## Searching crystals of four elements for a target bulk modulus

The question here is which of 14 crystals of four elements has a bulk modulus of 46 GPa, within 2 GPa. The bulk modulus is calculated with PBE+D3 in CP2K 2026.2, one candidate at a time. The volume per atom of each candidate is known from earlier calculations and is listed below.

| candidate | structure | volume per atom (Å³) |
|---|---|---|
| LiIn2AgTe4 | I-4 | 33.13 |
| NaLaSbI | P4/mmm | 33.76 |
| Sr2Zn4InTl | R-3m | 23.28 |
| Cs3RbBr2Cl2 | I4/mmm | 47.08 |
| AlGaIn2S6 | R3 | 20.05 |
| Zn2Cd2TeS3 | P3m1 | 24.55 |
| InBiSb6Te12 | Pm | 33.10 |
| Hg3TeSeS | P3m1 | 30.17 |
| Na2CuAgI4 | P-42m | 36.61 |
| Al4SbAsP2 | Pmm2 | 23.28 |
| AlBSbAs | R3m | 20.98 |
| NaLaBiI | P4/mmm | 34.79 |
| In4SbAs2P | P-42m | 30.01 |
| AlBSbN | P-6m2 | 18.13 |

We rely on a trend seen in earlier results for crystals of four elements. Those with a larger volume per atom mostly have a lower bulk modulus.

1. For the first candidate, AlBSbAs, the bulk modulus comes out as 77 GPa.
2. The value is too high, which points to a larger volume per atom. The next choice, InBiSb6Te12 at 33.10 Å³, yields 31 GPa.
3. A straight line through the two latest results meets the target at a volume per atom of about 29.15 Å³, so the next candidate is In4SbAs2P, at 30.01 Å³. It yields 50 GPa.
4. From a linear estimate based on the last two results, the target should lie at a volume per atom of roughly 30.66 Å³. We take Hg3TeSeS, whose volume per atom of 30.17 Å³ is nearest, and get 46 GPa.

This crystal is the one the search was for. It took four runs to find it.